**In search of the right biaxial strain in the (001) plane: the volume per atom of Si3GeO8 (C2/m)**

At which biaxial strain in the (001) plane does the volume per atom of Si3GeO8 (C2/m) reach 8.54 Å³, within 0.01 Å³? Calculations with PET-OMat-S in UPET 0.3.1 are used to answer this question. Calculations are available only at the following settings: -0.5, 0, +0.5 and +1 %.

The first run, at +0.5 %, gives 8.49 Å³.

It is well established that stretching a crystal usually gives it more volume. As the current result was too low, the setting +1 % was the sensible next choice, and it returned 8.54 Å³. With this result inside the tolerance, the search is complete after two runs.